The task is to find the biaxial strain in the (100) plane at which BaSrZr2O6 (Amm2) has a minimum direct gap of 5.52 eV, within 0.01 eV. The runs use HSE06@PBE in GPAW. Before these calculations, the structures were relaxed with PBEsol. The set of possible settings is fixed. It consists of -2, -1, 0, +1 and +2 %.

A first calculation at 0 % yields 5.47 eV. The result is below the target. To find the direction, a second run is made at -2 %. Result: 5.38 eV. Draw a straight line through the last two results. It meets the target at roughly +1.1 %. Next run: +1 %, giving 5.52 eV. The tolerance is met. The search stops here.

All runs are collected below. They appear in the order in which they were made.

| strain (%) | minimum direct gap (eV) |
|---|---|
| 0 | 5.47 |
| -2 | 5.38 |
| 1 | 5.52 |